Band gap of ZrHfSe4 (single layer) as a function of biaxial strain in its plane

Target: a band gap of 0.71 eV for ZrHfSe4 (single layer), within 0.01 eV. Setting varied: biaxial strain in its plane. Method: PBE in GPAW 26.7.0. Keep in mind that the calculations are available at 0, +0.8, +1.6 and +2.4 % and at no other settings.

The first run, at 0 %, gives 0.53 eV. Starting from an extreme setting, the first result was too low. Settings on that side are exhausted by definition, so we move inward to +0.8 %. The result there is 0.62 eV. The last two runs suggest, by a straight line, a setting of about +1.60 %. At +1.6 %, the closest available, the result is 0.71 eV. That result is close enough to the target, and the search ends.

For reference, every run is collected in the following table in the order it was carried out.

```json
[
  {"strain (%)": 0, "band gap (eV)": 0.53},
  {"strain (%)": 0.8, "band gap (eV)": 0.62},
  {"strain (%)": 1.6, "band gap (eV)": 0.71}
]
```